Tuning the lattice parameter c of ZrSe2 (Pca2_1) by share of Zr replaced by Hf

The lattice parameter c of ZrSe2 (Pca2_1) should come to 6.3823 Å, within 0.0008 Å. The share of Zr replaced by Hf that achieves this is sought with PBEsol in GPAW 26.7.0. Runs are possible only at 0, 25, 50, 75 and 100 %.

The first run, at 50 %, gives 6.3800 Å. Too low so far. With a single point the direction is unknown, so 100 % is tried next, giving 6.3860 Å. The last two results, joined by a straight line, point to about 69 %. At 75 %, the closest setting, the value is 6.3824 Å. This lies within the tolerance. Done in three runs.